We are looking for a crystal among 12 crystals that contain nitrogen whose effective electron mass is 0.94 mₑ to within 0.03 mₑ. The effective electron mass is calculated for one candidate after another, using r2SCAN in VASP. The following table gives, for each candidate, the band gap found in earlier calculations.

```json
[
  {"candidate": "Sc3Al2BN6 (Amm2)", "band gap (eV)": 1.216},
  {"candidate": "YAlIn2N4 (Pm)", "band gap (eV)": 1.094},
  {"candidate": "AlGaIn6N8 (P3m1)", "band gap (eV)": 0.685},
  {"candidate": "Sc4In3N7 (C2/m)", "band gap (eV)": 1.295},
  {"candidate": "Ba2AuN (R3m)", "band gap (eV)": 1.032},
  {"candidate": "Ga3BP2N2 (P-4m2)", "band gap (eV)": 0.531},
  {"candidate": "Al3Ga2In3N8 (Pm)", "band gap (eV)": 1.550},
  {"candidate": "Sc3AlInN5 (Cmcm)", "band gap (eV)": 0.856},
  {"candidate": "Sc2AlB5N8 (Cm)", "band gap (eV)": 2.379},
  {"candidate": "GaN (rock salt)", "band gap (eV)": 1.105},
  {"candidate": "MgZnC2N4 (I2_12_12_1)", "band gap (eV)": 4.150},
  {"candidate": "La2Sc2N3F3 (Pm)", "band gap (eV)": 1.798}
]
```

A useful guide here comes from earlier results for crystals that contain nitrogen. In these, a larger band gap is mostly found together with a larger effective electron mass, and we chose candidates accordingly. First we calculate Sc4In3N7, which gives 0.54 mₑ. That is too low. The next candidate should have a larger band gap, so we choose Sc2AlB5N8, with 2.379 eV, and obtain 0.94 mₑ. This crystal is therefore the one we set out to find, with 0.94 mₑ as the target, and no further candidates needed checking.